Which of 8 crystals of space group P-3m1 that contain sulfur has an electronic permittivity of 5.15, within 0.06? I calculate the electronic permittivity with PBEsol in Quantum ESPRESSO, one candidate at a time. From earlier calculations I already have the band gap for every candidate:

| candidate | band gap (eV) |
|---|---|
| Ca3SeS2 | 1.93 |
| SrCa2S3 | 2.17 |
| Sr3SeS2 | 2.11 |
| K2BaS2 | 2.69 |
| BaSr2S3 | 2.09 |
| K3NaS2O8 | 5.55 |
| Ba3SeS2 | 1.90 |
| La2SO2 | 2.97 |

The choice follows what earlier results show for crystals of space group P-3m1 that contain sulfur, namely that the electronic permittivity tends to fall as the band gap rises.

First I calculate BaSr2S3 and get 4.96.

Below the target. A crystal with a smaller band gap comes next, Ba3SeS2 with 1.90 eV, giving 5.19.

With this crystal the search is complete after two runs.